**Exercise: adjusting the biaxial strain in the (010) plane to set the mean nearest-neighbour distance of Sr4ZrTi3O12 (Pmmm)**

For Sr4ZrTi3O12 (Pmmm), which biaxial strain in the (010) plane gives a mean nearest-neighbour distance of 2.126 Å, to within 0.001 Å? Calculations with rigid-ion Morse, run in LAMMPS 22 Jul 2025, will tell us. Calculations can only be run at the following settings: -0.5, 0, +0.5 and +1 %.

At 0 %, the first calculation gives 2.121 Å. The current value is too low, and stretching a crystal usually moves its atoms apart. This points towards +1 %, where the result is 2.131 Å. A straight line through the last two runs reaches the target at about +0.50 %. The nearest available setting is +0.5 %, which gives 2.126 Å. That is within the tolerance, so the search finishes after three runs.